Objective: find the share of O replaced by S at which the maximum gap near the Fermi level of SrSnO3 (Imma) reaches 3.015 eV, within 0.020 eV. Method: HSE06 calculations in the unnamed code. The accessible settings are limited to 0, 2.78, 4.17 and 16.67 %.

Run 1 at 4.17 %: 2.959 eV. The result is below the target. A second run at 2.78 % is needed to see which way to go, and it gives 3.002 eV. This is within tolerance of the target, and the search ends.